Calculations with PET-OMat-S in UPET 0.3.1 are used to find the strain along [001] under uniaxial stress at which Al9Ir2 (P2_1/c) has a mean nearest-neighbour distance of 2.5383 Å, within 0.0006 Å. The set of permitted settings is limited to -3.6, -2.4, -1.2 and 0 %.

At −3.6 %, the first run yields 2.5308 Å.

The current value is too low. Since stretching a crystal usually moves its atoms apart, the next run uses −2.4 %, which gives 2.5342 Å.

A straight line through the last two runs reaches the target at about −1.0 %. The nearest available setting is −1.2 %, which gives 2.5382 Å.

The target of 2.5383 Å is met within the tolerance after three runs.